This memo describes a search for the strain along [010] under uniaxial stress at which InSe (C2/m) has a minimum direct gap of 1.289 eV, within 0.007 eV. Each run is a calculation with r2SCAN in VASP. Before these calculations, the structures were relaxed with PBE+D3(BJ). The available settings are limited to 0, +0.75, +1.5 and +2.25 %, and no runs are possible between or beyond them.

The first run, at 0 %, gives 1.392 eV.

The starting setting sat at the edge of what is available, and the value it produced is too high. That leaves only settings on one side. Running +1.5 % next gives 1.292 eV.

With this result inside the tolerance, the search for 1.289 eV is complete after two runs.